I searched for the thickness of a film with (001) faces that gave Al2Ni (Immm) a density of states near the Fermi level of 0.512 states/eV per atom within 0.010 states/eV per atom, calculating each setting with LDA in SIESTA. The calculations could only be run at 4, 8, 12 and 16 Å.

The starting point was 4 Å, and the run there gave 0.723 states/eV per atom. The result from the first run, made at an end setting, was too high. Because no setting existed past that end, the search could only continue in one direction, and 8 Å gave 0.505 states/eV per atom. Since that was close enough to 0.512 states/eV per atom, no further runs were needed.